At what biaxial strain in the (001) plane does Nb2ZnCdS7 (C2) have a volume per atom of 23.31 Å³, to within 0.03 Å³? I find out with calculations in VASP, using PBEsol. Only the settings -1.5, -0.75, 0, +0.75 and +1.5 % are open to calculation.

A first calculation at -0.75 % yields 22.98 Å³. The value so far is too low. Since stretching a crystal usually gives it more volume, I move to 0 %, which gives 23.15 Å³. On a straight line through the last two runs the target lies at about +0.71 %, so I go to +0.75 %, the nearest setting on offer. It gives 23.31 Å³. This meets the target of 23.31 Å³ within the tolerance, so no further run is needed.